# Searching crystals that contain phosphorus for a target effective hole mass

To find a crystal among 10 crystals that contain phosphorus with an effective hole mass of 0.17 mₑ to within 0.02 mₑ, sequential r2SCAN calculations were carried out in VASP 6.6.1. For each candidate, the minimum direct gap had been obtained in earlier calculations. These values are shown below.

| candidate | minimum direct gap (eV) |
|---|---|
| Si2BP (I-42d) | 0.564 |
| In4CdP4S (R3m) | 0.918 |
| CuSiPS (R3m) | 1.201 |
| Ba3GaPO7 (P6_3mc) | 3.682 |
| Ga7As5P2 (R3m) | 1.223 |
| Al5GaAs2P4 (Cm) | 1.934 |
| Cu2AgPSe4 (I-42m) | 0.543 |
| In4As3P (I-42m) | 0.311 |
| SrCa2P2 (P-3m1) | 2.276 |
| Al2In4As5P (P3m1) | 0.820 |

Among crystals that contain phosphorus, a larger minimum direct gap had mostly gone with a larger effective hole mass in earlier results, and this was used to select the next candidate.

For SrCa2P2, calculated first, the effective hole mass came out as 0.78 mₑ.

Since the value exceeded the target, the next candidate was chosen with a smaller minimum direct gap. The calculation for Al2In4As5P (0.820 eV) yielded 0.17 mₑ.

This value fell within the tolerance, so the crystal was accepted and the search was concluded.